Which of 14 films that contain cobalt has an ionisation energy of 4.06 eV, within 0.10 eV? To find out, we calculate the ionisation energy for one candidate after another with r2SCAN in the unnamed plane-wave code.

For each candidate, the mean nearest-neighbour distance is known from earlier work, and the table below summarises it.

| candidate | crystal structure | film | mean nearest-neighbour distance (Å) |
|---|---|---|---|
| LaCoSi(100) | P4/nmm | 4.0 Å | 2.256 |
| ZrCoBi(110) | half-Heusler | 6.6 Å | 2.577 |
| CoSbS(100) | Pmn2_1 | 3.6 Å | 2.248 |
| SrCoGe2O6(001) | C2/c | 10.5 Å | 1.841 |
| LiCoF4(010) | P2_1/c | 4.8 Å | 1.824 |
| TiCoO3(0001) | R-3 | 14.0 Å | 1.895 |
| NaCoO2(11-20) | R-3m | 8.7 Å | 1.974 |
| CoP2(100) | P2_1/c | 10.1 Å | 2.170 |
| CoAs2O6(10-11) | P-31m | 12.1 Å | 1.827 |
| VCoSi(110) | half-Heusler | 11.5 Å | 2.274 |
| Co2As2O7(110) | C2/m | 5.0 Å | 1.745 |
| Ba2CoAg2Se2O2(100) | I4/mmm | 4.0 Å | 2.349 |
| CoAgO2(11-20) | R-3m | 4.3 Å | 1.900 |
| CeCo2Si2(100) | I4/mmm | 3.9 Å | 2.176 |

The choice is guided by a pattern seen in earlier results for films that contain cobalt: a larger mean nearest-neighbour distance mostly comes with a lower ionisation energy.

1. For CoP2(100), the first candidate, the calculation yields 5.33 eV.
2. That is too high, so a crystal with a larger mean nearest-neighbour distance is next: Ba2CoAg2Se2O2(100), whose mean nearest-neighbour distance is 2.349 Å. It gives 2.58 eV.
3. A linear estimate based on the last two results points to a mean nearest-neighbour distance of about 2.253 Å. Among the candidates still open, LaCoSi(100) (2.256 Å) is nearest, giving 3.01 eV.
4. Below target. The next choice is CeCo2Si2(100), with a smaller mean nearest-neighbour distance of 2.176 Å. Its result is 4.11 eV.

This crystal meets the tolerance, and the search closes after four runs.